**Finding a crystal with a set band gap among crystals of three elements**

The question in this part is which of 17 crystals of three elements has a band gap of 0.89 eV, within 0.20 eV, where the band gap is calculated for one candidate at a time with HSE06@PBE in GPAW. All calculations were done on structures that had previously been relaxed with r2SCAN.

Since the mean atomic mass is already available for every candidate, it is given in the following table.

\begin{tabular}{lr}
\hline
candidate & mean atomic mass (u) \\
\hline
Tl3GeF7 (P4/mbm) & 74 \\
TaAlO4 (P2/c) & 45 \\
SrHfO2 (R3m) & 75 \\
LiTaO3 (R3c) & 47 \\
NaBiTe2 (I4\_1/amd) & 122 \\
GaIn3P4 (P3m1) & 67 \\
Al3InAs4 (P-43m) & 62 \\
BeMoO4 (F-43m) & 28 \\
Ta3NbO10 (Pmm2) & 57 \\
Cd2TeSe (P-4m2) & 108 \\
Al4Sb3As (Pmm2) & 69 \\
AlInP2 (Cm) & 51 \\
CaWO4 (I4\_1/a) & 48 \\
Al4SbAs3 (P-43m) & 57 \\
MgCdTe2 (P3m1) & 98 \\
SiGe5N8 (R-3m) & 36 \\
CdGeP2 (I-42d) & 62 \\
\hline
\end{tabular}

Among crystals of three elements, previous results suggest that when the mean atomic mass is higher, the band gap is mostly smaller, so this relation was used to select candidates.

1. Starting with AlInP2, the band gap comes out as 2.28 eV.
2. As this is too high, a crystal with a higher mean atomic mass was needed, so Al4Sb3As (mean atomic mass of 69 u) came next and gave 1.41 eV.
3. A straight line through the last two results puts the target at a mean atomic mass of about 80 u. Of the remaining candidates, SrHfO2 comes closest with 75 u, and it gives 0.93 eV.

That is within the tolerance, which identifies this crystal as the one being searched for.